At which thickness of a film with (10-10) faces does the band gap of CdTe (wurtzite) reach 1.006 eV, within 0.030 eV? Calculations with LDA in GPAW 26.7.0 are used to answer this question. The atomic positions and cell shapes come from a prior relaxation at the PBEsol level. Calculations are available only at the following settings: 4, 7.9, 11.9 and 15.8 Å.

Starting at 11.9 Å gives a value of 1.115 eV. The result is too high. To learn which way the value moves, a second calculation is made at 15.8 Å, which returns 0.990 eV. That is close enough to the target of 1.006 eV, so the search stops after two runs.